Which of these 12 crystals that contain lead reaches a formation energy of -2.160 eV/atom within 0.100 eV/atom? Running them in turn with r2SCAN in the unnamed code.

Earlier calculations give the volume per atom of each candidate. They are listed below.

| candidate | volume per atom (Å³) |
|---|---|
| ScPb2SbO6 (Fm-3m) | 13.316 |
| HfSnPb2O6 (Pmm2) | 14.008 |
| HfTiPb2O6 (P4mm) | 13.565 |
| Nb2PbC (P6_3/mmc) | 16.551 |
| Pd3GePb2 (R-3m) | 19.145 |
| MgPb3Te2Se2 (R3m) | 29.930 |
| MnPbO2 (Cmcm) | 17.831 |
| CuPbTe2 (P4/mmm) | 28.137 |
| Si4Ge3Sn2Pb2C5 (Pm) | 17.671 |
| SiSn2Pb5 (R3m) | 37.276 |
| BaTi2PbO6 (R3m) | 12.784 |
| Ti2SnPb3O9 (Pmm2) | 13.108 |

Earlier results on crystals that contain lead: volume per atom and formation energy mostly rise together. A larger volume per atom usually means a higher formation energy. This guides which candidate to try.

Started with Pd3GePb2. Got -0.252 eV/atom. Over target, so smaller volume per atom next. Candidate BaTi2PbO6, volume per atom 12.784 Å³. Result: -2.973 eV/atom. Linear estimate: volume per atom near 14.685 Å³. Nearest remaining candidate is HfSnPb2O6, at 14.008 Å³. Got -2.164 eV/atom. So this crystal meets the target of -2.160 eV/atom. Search finished after three runs.